The question is at which biaxial strain in the (0001) plane the volume per atom of Na2TiMoO6 (R3) reaches 11.719 Å³, within 0.050 Å³. We answer it with PBEsol calculations in VASP. Only the settings -3, -1.5, 0, +1.5 and +3 % can be used here, so any value in between has to be judged from these runs.

We start at 0 %. This gives 11.245 Å³. The current value is too low, and stretching a crystal usually gives it more volume. This points to +3 % as the next setting. The run gives 11.743 Å³. That meets the target within the tolerance, which ends the search after two runs.